Target: a volume per atom of 15.40 Å³ within 0.01 Å³ for Ti4NiPt3Si8 (Pm). Variable: strain along [001] under uniaxial stress. Calculations: PBE, the unnamed code. The admissible settings are -2, -1, 0, +1 and +2 %, and no others.

Starting at 0 %: 15.35 Å³. It is known that stretching a crystal usually gives it more volume. With the value too low, the search moves to +2 %, which gives 15.44 Å³. Estimate (straight line, last two runs): +1.1 %. Available setting closest to it: +1 %, with 15.40 Å³. This is within the tolerance, and the search ends.